The question is at which biaxial strain in the (0001) plane the band gap of InSe (P-6m2) reaches 1.148 eV, within 0.020 eV. I answer it with r2SCAN calculations in GPAW. Before these calculations, all structures had been relaxed with PBE+D3(BJ). The settings open to me are -2.4, -1.6, -0.8 and 0 %. Nothing in between can be run.

My first setting was 0 %, which gives 0.693 eV. I began at one end of the available settings. The value was too low, so the only settings left to try were on one side, and I continued with -0.8 %. It gave 0.848 eV.

From the last two runs, a linear estimate points to about -2.35 %, so I chose -2.4 % as the nearest available setting. It gives 1.149 eV. This is close enough to the target of 1.148 eV, and the search ends after three runs.